### Selecting one of the crystals that contain indium by its band gap

To find which of 12 crystals that contain indium has a band gap of 0.6 eV within 0.1 eV, candidates are calculated one at a time with GLLB-SC in GPAW 26.7.0. The calculations start from structures that had already been relaxed with PBEsol. The mean atomic mass of each candidate is already known and is listed below:

| candidate | structure | mean atomic mass (u) |
|---|---|---|
| Ga5InAs6 | Cm | 76.08 |
| TaNbIn2O8 | P2 | 52.62 |
| AlGa6InAs2P6 | P1 | 55.99 |
| Al2In2AsP3 | Fmm2 | 56.43 |
| AlIn3As2P2 | Cm | 72.90 |
| GaIn2P3 | P3m1 | 65.38 |
| YAl2Ga2InP6 | Cm | 48.58 |
| Ga3InAs2P2 | Pmm2 | 66.97 |
| GaInS3 | R32 | 56.14 |
| LiInO2 | I4_1/amd | 38.44 |
| AlInAs2 | P3m1 | 72.91 |
| Al2InAs3 | I-4m2 | 65.59 |

Among crystals that contain indium, a higher mean atomic mass has mostly gone with a smaller band gap in earlier results, and the search uses this as a guide.

Starting with GaInS3, the band gap comes out at 1.4 eV.

The result is above the target. The next candidate, Al2InAs3, has a higher mean atomic mass of 65.59 u and gives 2.0 eV.

Contrary to the rule of thumb, Al2InAs3 took the value further from the target. The mean atomic mass is evidently not the only factor, and the search goes on. To bring the value down, a crystal with a higher mean atomic mass is chosen: AlInAs2, at 72.91 u. It gives 1.2 eV.

Too high, so Ga5InAs6 is tried next, with a higher mean atomic mass of 76.08 u. Its result is 0.6 eV.

Since the value is within the tolerance, this crystal is the answer, and no further crystals need to be checked.